### Which of the crystals that contain silicon has the wanted band gap

The task is to find which of 11 crystals that contain silicon has a band gap of 1.0 eV, to within 0.2 eV. We work through the candidates one by one. The calculations use WC in GPAW. The structures used here come from an earlier relaxation with HSE06. For each candidate, the mean atomic mass is known in advance. The values are listed here.

| candidate | structure | mean atomic mass (u) |
|---|---|---|
| SiN2 | Pa-3 | 19 |
| Hf2SiGeO8 | P2/c | 49 |
| Nb2Co2SiGe | P-4m2 | 67 |
| LuSiO | R-3m | 73 |
| Zr2TiSiO8 | Cmm2 | 32 |
| ZrSiS4 | I4_1/amd | 41 |
| Cu2HgSiS4 | I-42m | 61 |
| ZnSiAs2 | I-42d | 61 |
| HfSiO4 | I4_1/amd | 45 |
| Si3Sn3N8 | C2 | 39 |
| TiSiO4 | P2_1 | 23 |

Among crystals that contain silicon, a higher mean atomic mass mostly goes with a smaller band gap. This is known from earlier results. It guided my choice.

1. Our first candidate is Hf2SiGeO8, with a calculated band gap of 4.9 eV.
2. This is too high. So we pick a crystal with a higher mean atomic mass: LuSiO, with 73 u. It gives 0.7 eV.
3. A linear estimate from the last two results gives a mean atomic mass of about 71 u. Nb2Co2SiGe is the closest of the remaining candidates, with 67 u. It gives 0.9 eV.

It meets the target within the tolerance. The search needed three runs to find this crystal.